The aim is the pressure that brings the density of TaAlGe2O6 (Fm-3m) to 6.92 g/cm³, within 0.01 g/cm³. Calculations with LDA in VASP answer this. The accessible settings are limited to 0, 2, 4, 6 and 8 GPa.

A first run at 0 GPa gives 6.79 g/cm³. The current value is too low, and pressure raises the density. Accordingly, 2 GPa is tried next and yields 6.86 g/cm³. A straight line through the last two runs reaches the target at about 3.7 GPa. The nearest available setting, 4 GPa, gives 6.92 g/cm³. This meets the target within tolerance, which ends the search.